### Locating a target mean nearest-neighbour distance among crystals of space group R-3m

To find a crystal among 12 crystals of space group R-3m whose mean nearest-neighbour distance is 2.985 Å, within 0.030 Å, we run r2SCAN calculations in the unnamed plane-wave code for one candidate at a time.

The mean atomic mass of each candidate is already known and is listed below.

| candidate | mean atomic mass (u) |
|---|---|
| Li3Al2 | 15.0 |
| La2Zn17 | 73.1 |
| Al4CuPt | 61.1 |
| FeNiSi4 | 37.8 |
| Ti3Co4Rh | 60.3 |
| CoNiSi2Ge2 | 53.2 |
| Hf2AlN | 99.5 |
| MgPb | 115.8 |
| RbKSn2O3 | 58.6 |
| Ti2AlN | 34.2 |
| InAg | 111.3 |
| Ba4CdHgSn2 | 137.5 |

The choice is guided by a trend seen in earlier results for crystals of space group R-3m: a higher mean atomic mass mostly comes with a larger mean nearest-neighbour distance.

The search opens with FeNiSi4, whose mean nearest-neighbour distance is 2.296 Å. This is too low, so we turn to a crystal with a higher mean atomic mass: Hf2AlN, with 99.5 u. It gives 2.415 Å. The value lies below the target, so the next candidate should have a higher mean atomic mass. We choose MgPb (115.8 u) and obtain 3.132 Å. The last two results, taken along a straight line, point to a mean atomic mass of about 112.5 u. Among those left, InAg with 111.3 u is nearest, and it gives 2.972 Å. This is the crystal we wanted, and the search ended after four runs.